# Screening crystals of space group R3m for a given minimum optical phonon frequency

Using SevenNet with SevenNet-0, we calculate the minimum optical phonon frequency of 12 crystals of space group R3m one at a time until one comes within 2.0 cm⁻¹ of 33.5 cm⁻¹.

For reference, the following table lists the bulk modulus of each candidate, taken from earlier calculations.

\begin{tabular}{lr}
\hline
candidate & bulk modulus (GPa) \\
\hline
Hf2Nb2CrN5 & 248.5 \\
ZnBe2Cd2Te5 & 43.8 \\
ZrHfSn2O6 & 94.5 \\
Al5AsP2N2 & 93.5 \\
Si3GeSnC3 & 130.7 \\
Mg4Zn4Se3S5 & 56.8 \\
K2Ba3Sr3 & 16.4 \\
GaBP2 & 100.8 \\
Ba3Na2Sr3 & 19.0 \\
MgZnCd2S4 & 56.0 \\
Mg4CdS5 & 53.5 \\
LiGaSe2 & 29.9 \\
\hline
\end{tabular}

Among crystals of space group R3m, earlier results indicate that the bulk modulus and the minimum optical phonon frequency tend to rise together. This is used to guide the choice.

Our first calculation, for LiGaSe2, yields 49.6 cm⁻¹. Since the result is above the target, the next candidate should have a lower bulk modulus. We pick K2Ba3Sr3 (16.4 GPa), which gives 34.3 cm⁻¹. It therefore matches the target of 33.5 cm⁻¹, and the search is complete.